Using PBEsol in VASP, I searched for the share of Zn replaced by Al at which the heat capacity at 300 K of ZnRh (CsCl type) equals 22.73 J/(K·mol of atoms), within a tolerance of 0.09 J/(K·mol of atoms). The calculations can only be carried out at 0, 25, 50, 75 and 100 %, so the answer is limited to these settings.

A first run at 75 % gave a value of 22.95 J/(K·mol of atoms). This value is too high. As one run does not show which way to go, I tried 100 % next, which gave 22.71 J/(K·mol of atoms). With this result the target is met within the tolerance, after two runs. Between the runs, exactly 22.73 J/(K·mol of atoms) would lie at about 97.9 %, by interpolation.